The question is which of 12 crystals of space group P4/mmm that contain carbon has an elastic constant C44 of 189.0 GPa, within 4.0 GPa. I calculated candidates one at a time using PBEsol in the unnamed code. Earlier calculations already give the formation energy for all candidates. Here they are:

```
candidate  formation energy (eV/atom)
TaVC2                         -0.5538
HfCrCN                        -0.7491
ZrCrCN                        -0.6984
Mn6AlNiC2                     -0.0843
HfTaNb2C4                     -0.7464
HfTiAsC                       -0.3789
TiCrCN                        -0.8368
ZrTiC2                        -0.8328
TaCrC2                        -0.2077
MgTiCo6C2                     -0.2425
Hf3TiC4                       -0.9450
TiNbC2                        -0.8093
```

The choice follows a trend seen earlier among crystals of space group P4/mmm that contain carbon, where a higher formation energy mostly goes with a lower elastic constant C44.

First candidate: Mn6AlNiC2, with 82.8 GPa. Too low. I moved to TiNbC2, whose formation energy is lower at -0.8093 eV/atom, and got 190.8 GPa. This is the crystal I was looking for, so the search ends here.